A transverse speed of sound of 5.7 km/s, within 0.1 km/s, is to be found among 13 crystals of space group Pm. Calculations with PBEsol in the unnamed code are carried out for one candidate at a time. Values of the volume per atom are available from earlier calculations for all candidates and are summarised in the following table.

| candidate | volume per atom (Å³) |
|---|---|
| Zr2TiNiSi4 | 15.2 |
| ZrSi7C8 | 11.0 |
| Ge2TeSe | 24.3 |
| Al3GaAs2P2 | 21.6 |
| PdPt3Si4 | 14.8 |
| Al2GaB5N8 | 7.7 |
| Si7Pb | 21.9 |
| Cr2Pd3Pt5 | 14.4 |
| AlGaInB5N8 | 8.2 |
| Al4SeS3 | 23.5 |
| YSc4InN6 | 11.9 |
| Al2In2SbAs3 | 26.7 |
| ScBr2Cl | 31.1 |

The selection makes use of the observation, from earlier results for crystals of space group Pm, that a larger volume per atom is mostly accompanied by a lower transverse speed of sound.

1. The first candidate is Al2GaB5N8, for which a transverse speed of sound of 6.7 km/s is obtained.
2. This result is too high, so a crystal with a larger volume per atom is taken next: YSc4InN6, with a volume per atom of 11.9 Å³. It gives 5.0 km/s.
3. A straight line through the last two results places the target at a volume per atom of about 10.2 Å³. Of the candidates left, ZrSi7C8 comes nearest, with 11.0 Å³, and it gives 5.7 km/s.

With this, the crystal that was sought has been found.